# Screening crystals of three elements for a target minimum direct gap

Which of 14 crystals of three elements has a minimum direct gap of 1.450 eV, to within 0.200 eV? To answer this, candidates are calculated one after another with r2SCAN, using GPAW. Earlier calculations give the following values of the formation energy for the candidates.

```
candidate         structure  formation energy (eV/atom)
K2PtBr6               Fm-3m                       −1.28
AlPO4                C222_1                       −2.78
ZrCdN2                 P3m1                       −0.93
KTaO3      cubic perovskite                       −2.92
ZnIn2Se4                I-4                       −0.76
CsKI2                 P-3m1                       −1.85
Pb2TeSe              P4/mmm                       −0.55
GePb3Te4             P4/mmm                       −0.33
PbTiO3     cubic perovskite                       −2.50
Zn2CdO3               I-4m2                       −1.45
TiSn3S8                R-3m                       −0.72
MgZn2O3                Imm2                       −2.03
InTlS2               I4/mcm                       −0.70
Si14GeSn              P-4m2                        0.04
```

Among crystals of three elements, earlier results indicate that a higher formation energy mostly goes with a smaller minimum direct gap. The selection of candidates is guided accordingly. The search started from ZrCdN2, for which the calculated minimum direct gap is 1.667 eV. The result lies above the target. Accordingly, ZnIn2Se4 was selected, whose formation energy of −0.76 eV/atom is higher. Its calculation yielded 1.495 eV. This identifies the crystal sought, and no further candidates need to be examined.